Among 12 crystals that contain fluorine, we want one with a maximum zone-centre phonon frequency without LO shift of 315 cm⁻¹, give or take 30 cm⁻¹. The calculations use SevenNet-0 in SevenNet 0.13.0 and treat one candidate per run.

We start from the mean nearest-neighbour distance of the candidates, taken from earlier calculations and collected in the table below.

| candidate | mean nearest-neighbour distance (Å) |
|---|---|
| CdSnF4 (R-3m) | 2.4057 |
| Cs2ClF (R-3m) | 3.2207 |
| Ti2NClF2 (Pmmm) | 2.0960 |
| RbTlSnF6 (P3m1) | 2.2293 |
| InCuF4 (Cmmm) | 2.1426 |
| Cu2AgF4 (Cmmm) | 2.0433 |
| InAsOF5 (C2/m) | 1.8840 |
| BaSr3HF7 (Amm2) | 2.5377 |
| MgZnFe2F10 (C2) | 1.9433 |
| Ag3Br2F (P-3m1) | 2.7337 |
| RbHgCO3F (P-6m2) | 1.8438 |
| BaSrI2F2 (P2_1/m) | 2.7478 |

Earlier results for crystals that contain fluorine show that those with a larger mean nearest-neighbour distance mostly have a lower maximum zone-centre phonon frequency without LO shift. This guides which candidate to try next.

First up is Cs2ClF, with a result of 158 cm⁻¹. Too low, so we choose a smaller mean nearest-neighbour distance. The next candidate is BaSrI2F2 (2.7478 Å), which gives 321 cm⁻¹. This is the crystal the search was looking for.